# Selecting from crystals of space group P4mm a crystal with a required shear modulus

Out of 12 crystals of space group P4mm, I looked for one with a shear modulus of 29.5 GPa, within 2.0 GPa. Each candidate was calculated in turn using MACE-MPA-0 in MACE.

The following table shows the volume per atom of each candidate, which was obtained in earlier calculations.

```
candidate   volume per atom (Å³)
Fe3CoPt                     12.7
Ni2PdSi3                    12.4
NbAlCoCu                    13.4
BaCaTi2O6                   12.9
Ag3Ir3Sb2                   17.7
TiTaMo2                     16.6
BaCaHf2O6                   14.5
BaZrAl4Au4                  20.7
TaNbP2O10                   12.5
SrTiRu2Si2                  20.1
Ta4PBr                      19.8
FeCoNi2                     11.2
```

Previous results indicate that, for crystals of space group P4mm, those with a larger volume per atom tend to have a lower shear modulus. I used this to select the candidates.

I began with Ta4PBr, which gives 33.6 GPa.

As this is too high, a crystal with a larger volume per atom was needed, and BaZrAl4Au4, at 20.7 Å³, gives 23.2 GPa.

A linear estimate based on the last two results suggests a volume per atom of about 20.2 Å³. Of the remaining crystals, SrTiRu2Si2 (20.1 Å³) lies nearest to this, and its result is 27.8 GPa.

This lies close enough to the target of 29.5 GPa, so the search ended with this crystal after three runs.